This search looks for the strain along [0001] under uniaxial stress that brings the band gap of B2O3 (P3_121) to 7.421 eV. A deviation of up to 0.006 eV is accepted. All runs use r2SCAN in VASP 6.6.1. Calculations could be carried out at -3, -1.5, 0, +1.5 and +3 % and at no other settings.

Run one is at 0 %, with a result of 7.365 eV. This undershoots the target. To learn which way to move, we try +3 %. The result is 7.296 eV. By a linear estimate, the target lies at roughly -2.4 %. The run is made at -3 %, the nearest available setting. It returns 7.425 eV. The result falls within the tolerance. In total, the search took three runs.